# Tuning the band gap of SiGe2Sn (Pmn2_1) through the thickness of a hydrogen-capped film with (100) faces

At which thickness of a hydrogen-capped film with (100) faces does the band gap of SiGe2Sn (Pmn2_1) reach 1.8 eV, within 0.1 eV? We answer this with calculations using PBEsol in the unnamed plane-wave code. Only a fixed set of settings is available. These are 4.1, 6.2, 8.2 and 10.3 Å.

We start at 10.3 Å. The result is 0.9 eV. The first run was made at an extreme setting. Its result was too low. That leaves only the settings on one side. The next choice is 8.2 Å, which gives 1.1 eV. The last step went the right way but not far enough. So we go further, to 6.2 Å. It gives 1.3 eV. The direction was right, but the step was too small. The next run is at 4.1 Å. The result is 1.8 eV. The tolerance is met. The search took four runs in total.

Every run from this section appears in the following table. The rows follow the order of the runs.

| thickness (Å) | band gap (eV) |
|---|---|
| 10.3 | 0.9 |
| 8.2 | 1.1 |
| 6.2 | 1.3 |
| 4.1 | 1.8 |